# Tuning the shear modulus of In6As5P (Pm) by share of In replaced by Al

The shear modulus of In6As5P (Pm) is to reach 32.1 GPa, within 1.0 GPa, by a suitable choice of share of In replaced by Al. Calculations with PET-MAD-S 1.6 in UPET 0.3.1 find it. We may compute the crystal at 16.7, 66.7, 83.3 and 100 % and at no other setting.

The first run, at 100 %, gives 40.9 GPa.

Result of the first run: too high, at the end of the range. Hence the search continues on the one remaining side, with 83.3 %, which gives 37.6 GPa.

By a straight line through the last two runs, the target lies at about 55 %. Running 66.7 %, the closest available, yields 34.8 GPa.

Right direction, but not far enough. Going on to 16.7 % gives 27.6 GPa.

The target 32.1 GPa falls between the results for the adjacent settings 16.7 % and 66.7 %, and neither lies within the tolerance. The closest result is 34.8 GPa, for 66.7 %. A linear estimate gives about 48 %.